# Finding the share of P replaced by Sb that gives Al5As2P3 (Imm2) the volume per atom we want

We want the share of P replaced by Sb at which the volume per atom of Al5As2P3 (Imm2) reaches 25.614 Å³, within 0.300 Å³, and we find it with PET-MAD-S 1.6 calculations in UPET. The settings we can actually compute are 0, 33.3, 66.7, 83.3 and 100 %, and that is the full list.

We start at 0 % and get 21.451 Å³.

Starting at an end of the range, we get a value that is too low. That leaves one direction to search in. 33.3 % comes next and gives 23.101 Å³.

A straight line through the last two runs hits the target at about 84 %. The nearest setting we can use is 83.3 %, and it gives 25.788 Å³.

That is within the tolerance, so we stop here after three runs.

This table collects the runs described above, in the order we did them.

```
share replaced (%)  volume per atom (Å³)
0                                 21.451
33.3                              23.101
83.3                              25.788
```